**A prescribed volume per atom for SmSbTe (P4/nmm) and the biaxial strain in the (110) plane required to reach it**

For SmSbTe (P4/nmm), the biaxial strain in the (110) plane is sought at which the volume per atom amounts to 30.032 Å³, with a tolerance of 0.080 Å³. Calculations with MACE-MPA-0 in MACE serve to find it. The settings open to calculation are restricted to 0, +1, +2 and +3 %.

The search is begun at 0 %, where 29.535 Å³ is obtained. The value obtained so far is too low. Since stretching a crystal usually gives it more volume, the next run is made at +1 %, which gives 30.031 Å³. The deviation from the target of 30.032 Å³ is within the tolerance, so the search stops here, after two runs in all.